## A screen of crystals with the zinc-blende structure for a chosen band gap

The task: find, among 8 crystals with the zinc-blende structure, one with a band gap of 1.1 eV, to within 0.1 eV. Each candidate is calculated separately with revPBE in the unnamed plane-wave code.

For every candidate, we already know the mean atomic mass:

<table>
<tr><th>candidate</th><th>mean atomic mass (u)</th></tr>
<tr><td>InSb</td><td>118</td></tr>
<tr><td>GaP</td><td>50</td></tr>
<tr><td>GaAs</td><td>72</td></tr>
<tr><td>AlN</td><td>20</td></tr>
<tr><td>BeTe</td><td>68</td></tr>
<tr><td>CdTe</td><td>120</td></tr>
<tr><td>ZnTe</td><td>96</td></tr>
<tr><td>HgTe</td><td>164</td></tr>
</table>

Among crystals with the zinc-blende structure, earlier results link mean atomic mass and band gap: those with a higher mean atomic mass mostly have a smaller band gap. This helps us pick.

1. We calculate BeTe first. It gives 2.1 eV.
2. The result is above the target. Next: a crystal with a higher mean atomic mass, namely ZnTe (96 u). Result: 1.1 eV.

This is the crystal we wanted. It took two runs.